Goal: among 13 crystals of three elements, find one with a mean nearest-neighbour distance of 2.267 Å (tolerance 0.030 Å). Each candidate is calculated separately in UPET 0.3.1 at the PET-OMat-S level. Known mean atomic masses of the candidates:

| candidate | mean atomic mass (u) |
|---|---|
| MgZn2O3 (Cmc2_1) | 33.8 |
| Li5SbO5 (C2/m) | 21.5 |
| GdCo2Ni3 (Cmmm) | 75.2 |
| Al2SbAs (R3m) | 62.7 |
| MnCrB8 (P2/m) | 19.3 |
| NaPtGe3 (I4mm) | 87.2 |
| Rb2HfF6 (P-3m1) | 51.5 |
| Ga4InN5 (R3m) | 46.4 |
| LiCdPd6 (P4/mmm) | 94.7 |
| Al2In3As5 (R3m) | 77.3 |
| PrAg2Si2 (I4/mmm) | 82.6 |
| Mg2TeS (Cm) | 52.1 |
| Ta2Al9W (Fmmm) | 65.7 |

Guide for the choice: in earlier results for crystals of three elements, mean atomic mass and mean nearest-neighbour distance mostly rise together. For LiCdPd6, taken first, the mean nearest-neighbour distance is 2.757 Å. The result is above target. Next comes Rb2HfF6, whose mean atomic mass is lower at 51.5 u, and it gives 2.227 Å. By a straight-line estimate the target lies at a mean atomic mass of about 54.8 u. Next is Mg2TeS (52.1 u), the closest left: 2.564 Å. Stopping here. Between 51.5 u and 52.1 u is where the mean atomic mass of the wanted crystal should be, judging by the results and the search rule, yet every remaining candidate falls outside that range. Rb2HfF6 came closest, with 2.227 Å. The target was 2.267 Å.